Goal of this workflow: among 13 crystals that contain oxygen, find one whose density is within 0.300 g/cm³ of 7.632 g/cm³. The candidates are calculated one at a time in ABINIT at the PBE level. For every candidate the mean atomic mass is known in advance, as shown here.

| candidate | mean atomic mass (u) |
|---|---|
| HfTiO4 (P-4m2) | 48.4 |
| TiAl2PbO6 (I-42m) | 40.5 |
| LuTaO4 (P-4m2) | 70.0 |
| HfO2 (P2_1/c) | 70.2 |
| Si2GeSnO8 (Immm) | 31.3 |
| MgZn2CdO4 (Amm2) | 41.4 |
| BaSrZrTiO6 (F-43m) | 46.0 |
| LiGaInCuO4 (P3m1) | 39.9 |
| Ba2H3NO6 (P-62m) | 32.3 |
| Al2O3 (R-3) | 20.4 |
| Sr2ZrTiO6 (I4/m) | 41.0 |
| TaNbB2O8 (I-4m2) | 35.3 |
| Sc2O3 (R3m) | 27.6 |

In earlier results for crystals that contain oxygen, the density was mostly higher where the mean atomic mass was higher. We use that to pick the next candidate.

The first candidate is Si2GeSnO8, and its density comes out at 5.465 g/cm³. Below target. Going to a higher mean atomic mass, we calculate BaSrZrTiO6 (46.0 u) and get 5.595 g/cm³. We need to go up, so we try LuTaO4, whose mean atomic mass of 70.0 u is higher. The calculation gives 10.177 g/cm³. Above target. Going to a lower mean atomic mass, we calculate HfTiO4 (48.4 u) and get 7.493 g/cm³. This crystal meets the target within the tolerance. The search took four runs in total.